Finding the strain along [001] under uniaxial stress that gives TiRuPb2O6 (I4/m) a target density

At which strain along [001] under uniaxial stress does the density of TiRuPb2O6 (I4/m) reach 9.096 g/cm³, within 0.005 g/cm³? Calculations with PBEsol in VASP answer this. Calculations are available only at the following settings: -1.6, -0.8, 0, +0.8 and +1.6 %.

The first run, at +0.8 %, gives 9.045 g/cm³. The value so far is too low. Since stretching a crystal usually lowers its density, the next run moves to 0 %, which gives 9.071 g/cm³. Drawing a straight line through the last two results puts the target near -0.77 %. At the nearest setting, -0.8 %, the result is 9.094 g/cm³. With this value inside the tolerance, no further runs are needed.